# Tuning the volume per atom of Si14GeSn (P-42m) by strain along [001] under uniaxial stress

Using PET-OMAD-S in UPET 0.3.1, we search for the strain along [001] under uniaxial stress that gives Si14GeSn (P-42m) a volume per atom of 21.05 Å³, within 0.02 Å³. Calculations were possible only at 0, +1.5, +3 and +4.5 %.

The first run, at +4.5 %, gives 21.29 Å³.

The value so far is too high. Since stretching a crystal usually gives it more volume, the next setting should lie on the side that corrects this, so we try +3 %, which gives 21.16 Å³.

Drawing a straight line through the last two results, we expect the target at about +1.7 %. The nearest setting we can use is +1.5 %. It gives 21.04 Å³.

That is close enough to the target of 21.05 Å³, and the search stops after three runs.